At what pressure does the density of SiSn (I-4m2) come to 6.08 g/cm³, within 0.02 g/cm³? Calculations with r2SCAN in the unnamed plane-wave code will settle this. The calculations are limited to a fixed set of settings, namely 0, 1.5, 3 and 6 GPa, and no values in between are available.

A first run at 0 GPa yields 5.65 g/cm³.

The value so far is too low. Since pressure raises the density, the next setting should lie on the side this indicates, and so we take 3 GPa, which gives 5.87 g/cm³.

Treating the last two runs as lying on a straight line, the target falls at about 5.9 GPa. At 6 GPa, the nearest available setting, we find 6.07 g/cm³.

With 6.07 g/cm³ at 6 GPa, the target is met. In total we needed three runs.